The minimum direct gap of ZnO (zinc blende) depends on the biaxial strain in the (001) plane. We look for the biaxial strain in the (001) plane that gives 1.075 eV, within 0.005 eV. For this we run r2SCAN+rVV10 calculations in VASP 6.6.1. Settings in between cannot be run. The allowed settings are 0, +0.75, +1.5 and +2.25 %.

The first run is at +1.5 %. It gives 1.006 eV. We are below the target. With one run, the trend is unknown. The next run is at +0.75 % and gives 1.039 eV. The last two runs give a linear estimate of about -0.07 %. The nearest available setting is 0 %. There we get 1.075 eV. The value lies within the tolerance. We stop after three runs.